# Hf3Ti2N5 (R-3m): finding the right strain along [0001] under uniaxial stress for a target transverse strain

Task: tune the strain along [0001] under uniaxial stress until Hf3Ti2N5 (R-3m) has a transverse strain of -0.35 %, within 0.06 %. All runs are PET-OMAD-S in UPET. The available settings are limited to -2, -1, +1 and +2 %, and the answer must be sought among these.

First run at -2 %: 0.64 %.

+1 % is the next setting to try, since the current value is too high and a crystal that is stretched in one direction usually shrinks across it. It comes out at -0.32 %.

This falls within the tolerance of the target, and the search ends after two runs.